Setting the density of Hf3Se2S4 (P-3m1) by adjusting the biaxial strain in the (0001) plane

To find the biaxial strain in the (0001) plane at which the density of Hf3Se2S4 (P-3m1) comes to 6.416 g/cm³ (within 0.010 g/cm³), I ran rev-vdW-DF2 calculations in CP2K. Runs were only possible at -1, 0, +1 and +2 %, so the answer is limited to those points.

The first run, at 0 %, gives 6.607 g/cm³.

The value so far is too high. Since stretching a crystal usually lowers its density, the next setting to try is +2 %, which gave 6.418 g/cm³. With that, the target is met within tolerance and no further runs are needed.